Runs at different values of the biaxial strain in the (0001) plane were performed with MEAM in LAMMPS 22 Jul 2025 in order to bring the volume per atom of CuPt (P3m1) to 13.91 Å³, within 0.01 Å³. Runs can be carried out at 0, +0.75, +1.5 and +2.25 % and at no other settings.

At +2.25 %, a value of 13.99 Å³ is obtained. Because stretching a crystal usually gives it more volume, and the current value is too high, the search was moved to +1.5 %. There, 13.91 Å³ was obtained. This is within the tolerance of the target, 13.91 Å³, and the search was ended after two runs.